Finding the right biaxial strain in the (0001) plane for a chosen volume per atom in AlN (wurtzite)

At which biaxial strain in the (0001) plane does the volume per atom of AlN (wurtzite) reach 10.15 Å³, within 0.02 Å³? Calculations with LDA in GPAW 26.7.0 can answer this. Runs were possible at a fixed set of settings only. These were -2.25, -1.5, -0.75 and 0 %.

A first calculation at 0 % gives 10.27 Å³. The current value is too high. Here the physics helps, since stretching a crystal usually gives it more volume. The next setting is therefore -0.75 %. It gives 10.16 Å³. The target is reached, and the search ends after two runs.